Which of 12 films that contain germanium has an ionisation energy of 5.0 eV, within 0.1 eV? To answer this, the ionisation energy of one candidate after another is calculated with HSE06 in VASP. All crystals were first relaxed with PBE, and the calculations were then performed on the relaxed structures.

The table below gives the band gap of each candidate, taken from earlier calculations.

```
candidate        crystal structure                     film  band gap (eV)
Si3Ge(010)                  P2_1/m          7.8 Å, H-capped            2.4
SiGe2Sn(100)                  C2/m         20.5 Å, H-capped            0.7
SiGeSn(010)                     Cm          4.2 Å, H-capped            2.6
CdGe2Te3(11-20)                  –  13 Å, Cd at the surface            0.9
TiGe2O6(001)                    C2                   17.6 Å            5.7
Ge2Sb2Te5(010)                  Cm                    6.1 Å            1.0
Ge5Te3SeS(010)                  Cm                    4.1 Å            1.4
SiGe2(100)                  Pmn2_1          6.0 Å, H-capped            2.3
ZnGeP2(110)                  I-42d                    5.8 Å            0.9
SiGe2C3(010)                    Cm                    9.6 Å            0.5
Mg2GeSe3(11-20)              P-3m1                    7.9 Å            1.9
GeSe2(110)                   I-42d                   12.8 Å            2.4
```

Earlier results for films that contain germanium show that those with a larger band gap mostly have a higher ionisation energy. This trend guides the choice of the next candidate. The search starts with SiGe2Sn(100). Its calculated ionisation energy is 4.6 eV. Since the last result is too low, CdGe2Te3(11-20) is chosen next for its larger band gap of 0.9 eV. The calculation gives 5.0 eV. The result falls within the tolerance, so this crystal is the one sought, found after two runs.